Screening crystals that contain sulfur by mean nearest-neighbour distance

We have 16 crystals that contain sulfur. We want one with a mean nearest-neighbour distance of 2.6606 Å, give or take 0.0300 Å. Each candidate is calculated in turn with MS2 in GPAW 26.7.0. The candidates and their known mean atomic mass:

```
candidate	mean atomic mass (u)
GaCuS2 (P6_3/mmc)	49.3
ZrS (P4/nmm)	61.6
ZnSO4 (I-4)	26.9
MgHgS2 (P-4m2)	72.3
Pb3TeSeS (P3m1)	143.4
AuSbS2 (P3m1)	95.7
Ag2S (antifluorite)	82.6
AgS (zinc blende)	70.0
Rb2S (antifluorite)	67.7
InCuSeS (Pmm2)	72.3
CdS (zinc blende)	72.2
CdZnS2 (P-4m2)	60.5
MnCu2SnS4 (I-42m)	53.6
LaCeTa2SeS (P4mm)	125.3
CuInS2 (P-4m2)	60.6
Cd2TeS (P3m1)	96.1
```

Earlier results on crystals that contain sulfur help here. Where the mean atomic mass is higher, the mean nearest-neighbour distance is mostly larger. The next candidate is chosen on this basis.

We calculate Pb3TeSeS first. Its mean nearest-neighbour distance is 3.0451 Å.

Too high. The next choice is LaCeTa2SeS, whose mean atomic mass is lower, at 125.3 u. Its result is 2.7962 Å.

Above the target, so we move to a lower mean atomic mass. Cd2TeS (96.1 u) yields 2.6326 Å.

This is the crystal we wanted. No further candidates are needed.